At which strain along [110] under uniaxial stress does the transverse strain of Cr3Ir (Pm-3n) come to 0.435 %, within 0.060 %? This is found out here by a series of calculations with r2SCAN, carried out in VASP. It should be kept in mind that runs are possible at -1.6, -0.8, +0.8 and +1.6 % and at no other settings.

The search is started at -1.6 %, where 0.560 % is obtained.

So far the result is too high. It is known that a crystal that is stretched in one direction usually shrinks across it. Accordingly, -0.8 % is tried next, and 0.279 % is obtained. No available setting gives a result within the tolerance. The target, 0.435 %, falls between the results of -1.6 % and -0.8 %, which are adjacent settings. Of these, -1.6 % comes closest, with 0.560 %. If a straight line is drawn between the two results, it meets the target at roughly -1.24 %.